Here's the question. At what thickness of a hydrogen-capped film with (001) faces does the electron affinity of Si (diamond) reach 4.044 eV, within 0.030 eV? We answer it with PBEsol calculations in VASP 6.6.1. The choices are 4.1, 8.2, 12.2 and 16.3 Å. Those are the only settings we can run.

Let's begin at 12.2 Å. We get 3.966 eV. That's too low. One run doesn't tell us which way to go. So we try 16.3 Å next. It gives 4.038 eV. That is within the tolerance. We stop here.